Finding the biaxial strain in the (111) plane that gives CdTe (zinc blende) the wanted volume per atom

This part looks for the biaxial strain in the (111) plane that gives CdTe (zinc blende) a volume per atom of 34.667 Å³, within 0.070 Å³. All runs use PBEsol in SIESTA. We can only run the calculation at 0, +1, +2 and +3 %.

At +2 %, the first run gives 34.540 Å³. With the value too low at this point, the physics helps: stretching a crystal usually gives it more volume. Following that, the next setting is +3 %, which gave 34.899 Å³. This one does not resolve. The target, 34.667 Å³, falls between the results for the neighbouring settings +2 % and +3 %, and both are outside the tolerance. +2 % is the closer of the two, giving 34.540 Å³. A straight-line estimate places the target at about +2.4 %.